Which of 11 crystals that contain sulfur has an elastic constant C44 of 14.6 GPa, within 2.0 GPa? We calculate the elastic constant C44 for one candidate at a time, using PET-OMAD-S in UPET.

Earlier calculations give the volume per atom of each candidate. The table below lists these values.

| candidate | volume per atom (Å³) |
|---|---|
| MgAg2SnS4 (I-4) | 23.2 |
| MgZn2SeS2 (P3m1) | 21.3 |
| MgHgS2 (R3m) | 23.8 |
| HfSnS4 (I-4) | 28.0 |
| SrCa4S5 (R-3m) | 23.2 |
| HfZnCu2S4 (I-4) | 19.2 |
| FeS2 (Pa-3) | 12.6 |
| MgS (rock salt) | 17.4 |
| TiSO (P2_13) | 12.9 |
| Hg4PbSe2S3 (I4mm) | 22.5 |
| Nb2BiSbS4 (P-3m1) | 20.8 |

For crystals that contain sulfur, earlier results suggest a pattern. Where the volume per atom is larger, the elastic constant C44 is mostly lower. We let this guide the search.

We start the search with HfSnS4 and obtain 11.1 GPa. That is too low, so next we pick a crystal with a smaller volume per atom: MgHgS2, at 23.8 Å³. It gives 13.8 GPa. MgHgS2 meets the target with 13.8 GPa. The search ends after two runs.